Results of the Grüneisen parameter search over crystals that contain lithium

Among 8 crystals that contain lithium, I looked for one with a Grüneisen parameter of 1.79, within 0.03, calculating one at a time with LDA in Quantum ESPRESSO 7.5.

The table below collects the shear modulus of the candidates from earlier calculations.

```
candidate,shear modulus (GPa)
LiAlGe (half-Heusler),53.92
LiBr (rock salt),22.02
LiCl (rock salt),27.61
Li2O (antifluorite),79.38
LiAlSi (half-Heusler),55.91
LiI (rock salt),17.15
Li2Al2SiGe (P-4m2),55.01
Li2S (antifluorite),36.33
```

Among crystals that contain lithium, a higher shear modulus has mostly gone with a smaller Grüneisen parameter in earlier results. That steered which candidate I picked next.

The first candidate was Li2Al2SiGe, and its Grüneisen parameter came out as 1.15.

With the result too low, LiI came next because of its lower shear modulus (17.15 GPa). It gave 2.01.

A linear estimate from the last two results gives a shear modulus of about 26.84 GPa. The nearest candidate still left was LiCl (27.61 GPa), which gave 1.80.

This one fits, and the search ended after three runs.